**Matching the uniaxial stress of Cs2SnI6 (Fm-3m) to a target through the strain along [001] under uniaxial stress**

At which strain along [001] under uniaxial stress does the uniaxial stress of Cs2SnI6 (Fm-3m) reach -0.15 GPa, within 0.02 GPa? Calculations with PBEsol in the unnamed code answer this. The possible settings are -2, -1, +1 and +2 %, and no others.

A first calculation at +1 % yields 0.05 GPa.

Because more stretching needs more tensile stress, a result that is too high points to -2 %. That run gives -0.16 GPa.

The result is within tolerance, which ends the search after two runs.

Between the runs, an interpolation puts exactly -0.15 GPa near -1.86 %.